Which biaxial strain in the (001) plane puts the density of Sc3In2N5 (I4/mmm) at 6.15 g/cm³, within 0.01 g/cm³? Calculations with PET-OMat-S in UPET 0.3.1 settle it. Runs are only available at -3, -2, -1 and 0 %.

At 0 % the result is 5.94 g/cm³. The value is too low, and since stretching a crystal usually lowers its density, the next run uses -2 %. It gives 6.08 g/cm³. The last two runs, joined by a straight line, put the target near -3.0 %. The closest available, -3 %, gives 6.15 g/cm³. That meets the target of 6.15 g/cm³ within the tolerance, so no further runs are needed.